The question here is which biaxial strain in the (001) plane gives TiMoTe4 (P2_1/m) a mean nearest-neighbour distance of 2.7166 Å, to within 0.0010 Å. Calculations with PBE+D3(BJ), run in GPAW, are used to answer it. Within this protocol, a run can be made at each of -3, -1.5, 0, +1.5 and +3 %, and at no setting outside this list.

We begin at -1.5 %, which yields 2.7224 Å.

The present result is too high, and stretching a crystal usually moves its atoms apart. This points to -3 % as the next setting. There the value comes out at 2.7170 Å. That is within the tolerance, and no further run is needed.